We determine, with HSE06@PBE in GPAW 26.7.0, the thickness of a film with (001) faces at which ZrO2 (I4_1/amd) attains an electron affinity of 2.00 eV to within 0.02 eV. The underlying crystal structures were obtained by relaxation with PBEsol. The accessible settings are restricted to 5.3, 8, 10.7 and 13.3 Å.

The run at 5.3 Å returns 1.53 eV. The first run, at an extreme setting, gave a value too low, so only settings on one side remain. 10.7 Å is next and gives 1.99 eV. This is within tolerance, and the search ends.